For Zn2CdO3 (Imm2), we vary the biaxial strain in the (001) plane and calculate the in-plane stress with r2SCAN in the unnamed code until it meets -0.59 GPa, within 0.10 GPa. The search is limited to the settings -1.5, -0.75, +0.75 and +1.5 %.

The search begins at +1.5 %, with a result of 1.04 GPa. Because more stretching needs more tensile stress, a result that is too high points to +0.75 % as the next setting. That run gives 0.54 GPa.

A linear estimate from the last two runs puts the target near -0.94 %. We run at -0.75 %, the closest available setting, and obtain -0.59 GPa. This lies within the tolerance of the target, so the search ends here.